Which strain along [1-100] under uniaxial stress gives Si5Ge2SnC4 (P3m1) the wanted volume per atom

I looked for the strain along [1-100] under uniaxial stress that brings the volume per atom of Si5Ge2SnC4 (P3m1) to 14.549 Å³, within 0.006 Å³, using PBE in VASP 6.6.1 and trying one setting after another. I should add that I can only run the calculations at -1.5, -1, -0.5 and 0 % and at nothing in between.

The first run, at −1 %, gave 14.475 Å³. The value so far was too low, and since stretching a crystal usually gives it more volume, the next setting had to lie on the side that corrects this. I chose 0 %, which gave 14.552 Å³. Since this lies within the tolerance, the search was complete after two runs.